We look for the share of Se replaced by S that gives Se (P3_221) a lattice parameter c of 4.4706 Å, within 0.0300 Å, using PET-OMat-S+D3(BJ) calculations in UPET. Runs can only be set up at the following settings: 0, 33.3, 66.7, 83.3 and 100 %.

A first calculation at 33.3 % yields 4.8175 Å. Next, to find out which way to move from a value that is too high, we run at 0 %: 5.0252 Å. Drawing a straight line through the last two results gives an estimate of about 89 %. We run at 83.3 %, the nearest available setting, and get 4.4821 Å. With this, the result is within the tolerance and we stop after three runs.